Band gap across a set of crystals of space group I-4m2

Which of 11 crystals of space group I-4m2 has a band gap of 2.543 eV, within 0.100 eV? The band gap is calculated with r2SCAN in GPAW, one candidate at a time. For each candidate, the mean nearest-neighbour distance from earlier calculations is given in the table.

```
candidate  mean nearest-neighbour distance (Å)
In3SbAs2                                 2.685
NaLiPtH4                                 1.849
Lu2TaNbO8                                1.902
Ga2BSbAs2                                2.357
GaSi                                     2.593
HfTiO4                                   1.986
Ga3As2P                                  2.421
MgTi2Ga                                  2.766
Ti2Mo2CN                                 2.019
AlSb                                     2.819
CdPbSeS                                  2.741
```

For crystals of space group I-4m2, earlier results indicate that the band gap is mostly smaller where the mean nearest-neighbour distance is larger. The choice of candidates follows this.

1. A first calculation for MgTi2Ga gives 0.000 eV.
2. Below the target, the search moves to a smaller mean nearest-neighbour distance and takes HfTiO4 (1.986 Å). This gives 2.636 eV.

This crystal satisfies the tolerance and is the one looked for, and the search concludes after two runs.